**Finding the biaxial strain in the (001) plane at which Zr6TiGeO16 (C2) reaches a target density**

Here the task is to tune the biaxial strain in the (001) plane until the density of Zr6TiGeO16 (C2) is 5.702 g/cm³, within 0.006 g/cm³. The runs are done with PBE in VASP 6.6.1. In this exercise, calculations are limited to -3.6, -2.4, -1.2 and 0 %.

Starting at 0 %, we obtain 5.664 g/cm³.

We move to -1.2 %, since the value so far is too low and stretching a crystal usually lowers its density. This run gives 5.699 g/cm³.

The result is within the tolerance, and the search is finished after two runs.